### Finding the biaxial strain in its plane that gives BiSb3S6 (single layer) a set electron affinity

The biaxial strain in its plane is sought at which the electron affinity of BiSb3S6 (single layer) comes to 5.27 eV (tolerance 0.01 eV). Method: LDA in VASP 6.6.1. The calculations can be run at -0.8, 0, +0.8 and +1.6 % and at no other setting.

First, at +1.6 %, the result is 5.55 eV. Since the first run, at an end setting, already gave a value that is too high, only one side is left. Next: +0.8 %, giving 5.47 eV.

Drawing a straight line through the last two results gives roughly -1.20 %. The closest setting, -0.8 %, yields 5.27 eV. This meets the target: -0.8 % gives 5.27 eV, after three runs.